This entry searches 8 sheets that contain bismuth for one whose ionisation energy is 5.28 eV to within 0.02 eV. Candidates are calculated one after another with PBEsol+D3(BJ), using GPAW. The geometries are taken from an earlier relaxation carried out with PBE.

Values of the band gap from earlier calculations are available for all candidates and are shown below.

| candidate | band gap (eV) |
|---|---|
| BiSbS3 | 0.646 |
| LaBiS2O | 0.819 |
| LaBiSe2O | 0.865 |
| BiSbSe3 | 0.559 |
| Bi3Sb3Se8S | 0.563 |
| BiSbSeS2 | 0.575 |
| LaBiSeSO | 0.838 |
| Bi3Sb3Se5S4 | 0.556 |

The choice is guided by earlier results for sheets that contain bismuth, in which the ionisation energy mostly falls as the band gap rises. The search opens with LaBiS2O, for which the result is 5.32 eV. Since the result lies above the target, the next candidate should have a larger band gap. The crystal LaBiSeSO, with 0.838 eV, gives 5.28 eV. This result lies within the tolerance, and the crystal is the one sought.